Calculations with PBE in Quantum ESPRESSO locate the share of Mg replaced by Zn at which the formation energy of MgSiN2 (Pna2_1) comes to -0.9735 eV/atom, accepting a deviation of 0.0200 eV/atom. We compute this quantity only at 0, 25, 50, 75 and 100 %.

A first calculation at 0 % gives -1.1738 eV/atom.
Because the first run sits at an extreme setting and its value falls short of the target, every remaining candidate lies on one side. The next run uses 50 % and yields -0.9783 eV/atom.
This result lies within the tolerance, and the search ends.